## Matching a chosen minimum direct gap within crystals with the wurtzite structure

Which of these 10 crystals with the wurtzite structure comes to a minimum direct gap of 1.1 eV within 0.1 eV? Candidates are taken one at a time, with revPBE+D3(BJ) calculations in CP2K 2026.2. The table below gives the mean nearest-neighbour distance of every candidate, taken from earlier calculations.

```
candidate  mean nearest-neighbour distance (Å)
BP                                       1.927
ZnTe                                     2.625
BN                                       1.554
CdS                                      2.530
BAs                                      2.045
GaN                                      1.956
ZnSe                                     2.441
AlSb                                     2.642
CdSe                                     2.641
ZnS                                      2.319
```

Previous results suggest that, for crystals with the wurtzite structure, the minimum direct gap is mostly smaller where the mean nearest-neighbour distance is larger. Candidates are picked with this in mind.

1. Starting with BAs: 2.4 eV.
2. As the result is above the target, the next candidate should have a larger mean nearest-neighbour distance. ZnS, at 2.319 Å, comes out at 2.3 eV.
3. Above target, hence a candidate with a larger mean nearest-neighbour distance: CdS, with 2.530 Å, giving 1.3 eV.
4. By a linear estimate the target sits at a mean nearest-neighbour distance of about 2.572 Å, so the next candidate is ZnTe, with 2.625 Å, the nearest of those left. Result: 1.4 eV.
5. The result for ZnTe moved away from the target, against the rule of thumb, so mean nearest-neighbour distance is not all that counts. The search goes on. Since that is too high, AlSb is run next for its larger mean nearest-neighbour distance (2.642 Å). It gives 1.1 eV.

This is the crystal we were looking for, so the search stops here.